Finding a target longitudinal speed of sound among crystals of four elements

Sought is a crystal among 9 crystals of four elements whose longitudinal speed of sound is 4.7 km/s (within 0.1 km/s). Candidates are calculated one after the other with PET-OMat-S, using UPET.

For reference, mean nearest-neighbour distance is listed below for all candidates, taken from calculations made earlier.

```
candidate          mean nearest-neighbour distance (Å)
Mg3ZnSi4N8 (P1)                                 1.8342
ZrHf4TiN6 (C2/m)                                2.2273
ScAl2GaN4 (Cm)                                  1.9346
Y2Ni2SiTe (R3m)                                 2.6158
Pd5IrSi2Ge (Amm2)                               2.4545
AlGa5As4P2 (P1)                                 2.4200
MgZn2CdS4 (Amm2)                                2.4066
MnFe2NiB2 (Fmm2)                                2.1512
AlGa3SbAs3 (P3m1)                               2.5187
```

The candidates were chosen with the help of a trend seen in earlier results for crystals of four elements: where the mean nearest-neighbour distance is larger, the longitudinal speed of sound is mostly lower. A first calculation for MgZn2CdS4 yields 5.1 km/s. The value lies above the target, and a candidate with a larger mean nearest-neighbour distance is taken: Pd5IrSi2Ge (2.4545 Å), which gives 4.7 km/s. The target of 4.7 km/s is met within the tolerance, so this crystal is the one that was looked for.